To find the biaxial strain in the (10-10) plane at which the density of CdZnS2 (P3m1) comes to 4.35 g/cm³, give or take 0.01 g/cm³, I did a series of PET-OMat-S runs in UPET 0.3.1. I have -2.4, -1.2, 0, +1.2 and +2.4 % to choose from when setting up runs, and nothing in between.

At −2.4 % the result is 4.46 g/cm³. The result so far is too high. Since stretching a crystal usually lowers its density, I moved to −1.2 %, which gives 4.40 g/cm³. By a straight line through the two latest results the target lies at about −0.2 %. At 0 %, the closest available, I get 4.35 g/cm³. This meets the target of 4.35 g/cm³ within the tolerance, and I stopped after three runs.